For ZrHf3O8 (Cmmm), we seek the pressure at which the mean nearest-neighbour distance equals 2.1973 Å within 0.0020 Å, using MACE-MPA-0 calculations in MACE. For reference, the available settings are 0, 5, 10 and 15 GPa, and no others.

The first run, at 5 GPa, gives 2.1840 Å.

It is known that pressure usually brings the atoms closer together. With the current value too low, the next setting to try is 0 GPa, which yields 2.1983 Å.

That is close enough to the target of 2.1973 Å, and the search stops here.

An interpolation between the runs places an exact value of 2.1973 Å at roughly 0.35 GPa.